Point defects in crystals that contain titanium selected by their change in volume per atom

Among 12 point defects in crystals that contain titanium, we search for one whose change in volume per atom equals −0.81 % to within 0.10 %. Each candidate is calculated in turn with r2SCAN+D3(BJ) in VASP 6.6.1.

For each candidate, the table below lists the distance to the site's neighbours obtained in earlier calculations.

\begin{tabular}{lrrr}
\hline
candidate & crystal structure & defect & mean distance to neighbours (Å) \\
\hline
TiPtTe2Se2 & Pm & S-doped, cell of 24 atoms & 2.424 \\
TiSnS4 & P-3m1 & 25\% As & 2.607 \\
HfTiSe2S2 & P2/m & In-doped, cell of 24 atoms & 2.664 \\
TiSnTe2S2 & P3m1 & Cl-doped, cell of 24 atoms & 2.821 \\
TiSn2S6 & P-31m & 25\% Sb & 2.562 \\
TiSeS & P-3m1 & Br-doped, cell of 24 atoms & 2.662 \\
ZrTiPt2Te8 & P2/m & 6.25\% Bi & 2.773 \\
TiNbSe & P4/nmm & Te-doped, cell of 24 atoms & 2.804 \\
Zr2TiSe6 & C2/m & La-doped, cell of 27 atoms & 2.910 \\
TiSe2 & CdI2 type & La-doped, cell of 27 atoms & 2.895 \\
ZrTiSeS3 & P3m1 & Bi-doped, cell of 24 atoms & 3.083 \\
ZrHf2TiSe8 & P-3m1 & 3.12\% Bi & 3.042 \\
\hline
\end{tabular}

Among point defects in crystals that contain titanium, a larger distance to the site's neighbours has mostly gone together with a larger change in volume per atom in earlier results, and the search makes use of this.

The search starts with TiSn2S6 with 25% Sb, whose change in volume per atom is found to be 0.04 %. As the value is too high, the next candidate should have a smaller distance to the site's neighbours. For S-doped TiPtTe2Se2, with 2.424 Å, the calculation gives −0.75 %. Since this result falls within the tolerance, this is the crystal that was sought, found after two runs.